Which strain along [001] under uniaxial stress gives AlGa2Sb3 (Pm) a density of 4.86 g/cm³? A deviation of up to 0.01 g/cm³ is accepted. The density is calculated with PET-OMat-S in UPET 0.3.1. The choice of setting is limited to -1, 0, +1 and +2 %.

The first setting tried is 0 %. It yields 4.89 g/cm³. The value so far is too high. Since stretching a crystal usually lowers its density, the next setting is +1 %. It gives 4.86 g/cm³. This is within the tolerance. The search ends.